Calculations with PBE in the unnamed code are used to find the strain along [001] under uniaxial stress for which BeS (zinc blende) attains a minimum direct gap of 5.609 eV, to within 0.005 eV. The settings considered here are restricted to -3, -2, -1 and 0 %.

An initial run is made at -1 % and results in 5.586 eV. The result falls short of the target. A second run, at 0 %, is needed to establish the direction, and it gives 5.606 eV. This lies within the tolerance, and the search was concluded after two runs.